## Progress report: searching crystals of space group Amm2 that contain nitrogen for a given density

My aim is a crystal among 11 crystals of space group Amm2 that contain nitrogen with a density of 8.771 g/cm³, give or take 0.500 g/cm³. I run PET-OMat-S calculations in UPET 0.3.1 for one candidate after another. The mean atomic mass of each candidate is already known and is listed below.

| candidate | mean atomic mass (u) |
|---|---|
| ZrHf3N2 | 109.12 |
| Nb2VCN2 | 46.13 |
| TaVN2 | 64.98 |
| Ta2W3CN4 | 98.15 |
| Al8SiCS2N4 | 23.51 |
| Ta2WCN2 | 97.63 |
| Zr2TiMoN2 | 59.05 |
| Zr3HfCN3 | 63.27 |
| B4PN3 | 14.53 |
| HfTa2Nb2N5 | 79.62 |
| TaNb2CN2 | 67.80 |

Earlier results for crystals of space group Amm2 that contain nitrogen show that those with a higher mean atomic mass mostly have a higher density, and I used this to guide my choice. The first calculation, for TaVN2, gives 10.949 g/cm³. Above target, so the next candidate is Nb2VCN2, with a lower mean atomic mass of 46.13 u. It gives 7.298 g/cm³. Drawing a straight line through the two latest results suggests a mean atomic mass of roughly 53.74 u. The closest remaining crystal is Zr2TiMoN2, at 59.05 u, which yields 6.906 g/cm³. For Zr2TiMoN2 the value moved the wrong way, contrary to what the rule of thumb suggests. So the mean atomic mass does not decide everything, and I carry on. Since the result is too low, I moved to Zr3HfCN3, whose mean atomic mass is higher at 63.27 u. The result is 8.575 g/cm³. This crystal is the one that matches the target of 8.771 g/cm³, so the search is complete.